Search over number of layers for a chosen effective hole mass of BN (Fmm2)

LDA calculations in SIESTA are used to find the number of layers at which BN (Fmm2) has an effective hole mass of 0.677 mₑ, to within 0.007 mₑ. Runs are limited to 1, 2, 3 and 5 layers.

First run at 2 layers: 0.663 mₑ.
The value is below the target, and the direction is not yet known. Second run at 1 layer gives 0.628 mₑ.
Wrong direction. Next run on the other side, at 3 layers: 0.680 mₑ.
That lies close enough to the target of 0.677 mₑ, and the search stops here after three runs.